# Finding the share of Ta replaced by Mo at which TaNb (CsCl type) reaches a set mean nearest-neighbour distance

I search for the share of Ta replaced by Mo that gives TaNb (CsCl type) a mean nearest-neighbour distance of 2.800 Å (tolerance 0.001 Å), calculating with PET-OMat-S in UPET. Runs are possible at 0, 33.3, 66.7 and 100 % only, so I have to work with those points.

I start at 0 %, which gives 2.871 Å. The first run already sat at an end of the available settings and gave a value that is too high. Only one direction is left to try. I took 33.3 %, which gives 2.825 Å. A straight line through the last two runs reaches the target at about 51 %. The nearest available setting is 66.7 %, which gives 2.802 Å. The value moved toward the target without reaching it, so I continue to 100 % and get 2.800 Å. Close enough to 2.800 Å. I stop the search after four runs.